Control of the ionisation energy of GeO2 (rutile) by thickness of a film with (100) faces

At which thickness of a film with (100) faces does the ionisation energy of GeO2 (rutile) reach 8.35 eV, within 0.01 eV? We answer this with PBEsol calculations in VASP. Calculations are available only at 4.4, 6.6, 8.9 and 11.1 Å.

Starting at 6.6 Å gives 8.49 eV. Too high, but the trend is not yet known. A second run at 8.9 Å yields 8.41 eV. Continuing beyond the last setting to 11.1 Å gives 8.35 eV. This is within tolerance of the target, and no further runs are needed.